### Biaxial strain in the (001) plane required for a target density of Hf3TiN4 (Pm-3m)

The biaxial strain in the (001) plane is sought at which Hf3TiN4 (Pm-3m) has a density of 12.5 g/cm³ within 0.1 g/cm³. Each run is a PET-OMAD-S calculation in UPET 0.3.1. Settings other than -1.5, 0, +1.5 and +3 % are not available.

First run: 0 %, with 12.2 g/cm³. Because stretching a crystal usually lowers its density, a value that is too low calls for a move to -1.5 %. That setting gives 12.5 g/cm³. This meets the target within the tolerance, and no further runs are needed.